# Pressure that gives NbAlO4 (P-4m2) the wanted density

The workflow varies the pressure for NbAlO4 (P-4m2). It stops when the calculated density is within 0.1 g/cm³ of 5.5 g/cm³. All runs use PBE in VASP 6.6.1. The available settings are limited to 0, 5, 10 and 20 GPa.

The search starts at 0 GPa. The result is 5.1 g/cm³.

The current value is too low. It is known that pressure raises the density. The search therefore moves to 10 GPa, which gives 5.3 g/cm³.

A straight line through the last two runs reaches the target at about 20.0 GPa. The nearest available setting is 20 GPa. The run at 20 GPa gives 5.5 g/cm³.

The result is close enough to the target. The search finishes after three runs.